Finding the biaxial strain in the (0001) plane at which In6Sb2As3P (P3m1) reaches a target strain normal to the plane

Using SevenNet-0 in SevenNet 0.13.0, we searched for the biaxial strain in the (0001) plane at which the strain normal to the plane of In6Sb2As3P (P3m1) equalled -3.1 % within 0.3 %. Runs could be carried out only at -2.4, -1.2, +1.2 and +2.4 %, so the search was restricted to these settings.

We began at -1.2 % and obtained 1.4 %.

At this stage the value was too high. It is known that a crystal that is stretched in a plane usually gets thinner across it. The search therefore continued with +1.2 %, and the result was -1.4 %.

According to a straight line through the two latest points, the target lay near +2.7 %. A run at +2.4 %, as close to this as possible, gave -2.9 %.

The result was close enough to -3.1 %, within the tolerance, and the search stopped here.